## Biaxial strain in the (001) plane as a control parameter for the in-plane stress of Cu2SnS3 (Cc)

This section determines the biaxial strain in the (001) plane at which the in-plane stress of Cu2SnS3 (Cc) equals 3.10 GPa to within 0.30 GPa, using WC calculations in SIESTA. Within the present scheme, calculations are possible exclusively at -2.4, -1.2, +1.2 and +2.4 %.

The first run, at +1.2 %, gives 1.60 GPa. The current value is too low. It is known that more stretching needs more tensile stress. The search therefore moves to +2.4 %, which yields 3.12 GPa. Since this is within the tolerance, the search terminates here, having required two runs. If the runs are interpolated, exactly 3.10 GPa is reached at roughly +2.38 %.